The density of H2SeO3 (P1) is to be brought to 3.86 g/cm³, with a tolerance of 0.03 g/cm³, by varying the pressure. All values are obtained from r2SCAN+D3(BJ) calculations in VASP. The settings at which a calculation may be performed are restricted to 0, 2, 4 and 6 GPa.

At 0 GPa, the calculation yields 3.36 g/cm³. The next setting is fixed by the observation that pressure raises the density. As the present value is too low, the run is made at 2 GPa. It gives 3.64 g/cm³. Drawing a straight line through the two most recent results places the target at about 3.6 GPa. The calculation is carried out at 4 GPa, the setting closest to this, giving 3.84 g/cm³. This is within the tolerance, and the search is ended.